## Finding the pressure that gives WMoO4 (Cm) a target lattice parameter b

Which pressure brings the lattice parameter b of WMoO4 (Cm) to 2.8036 Å, within 0.0007 Å? The answer is sought with PBE+D3(BJ) in GPAW. Calculations are available only at the following settings: 0, 1.5, 3 and 4.5 GPa.

The first run, at 1.5 GPa, gives 2.8131 Å. So far the result is too high. It is known that pressure usually shortens the lattice parameters. The search therefore continues with 3 GPa and obtains 2.8085 Å.

The last two runs, joined by a straight line, point to about 4.6 GPa. The run at 4.5 GPa, the nearest setting, gives 2.8041 Å. The search is complete, since the result now meets the target of 2.8036 Å within the tolerance. It used three runs.

All runs from this section are collected in the following table in the order they were carried out.

```
pressure (GPa)   b (Å)
1.5             2.8131
3               2.8085
4.5             2.8041
```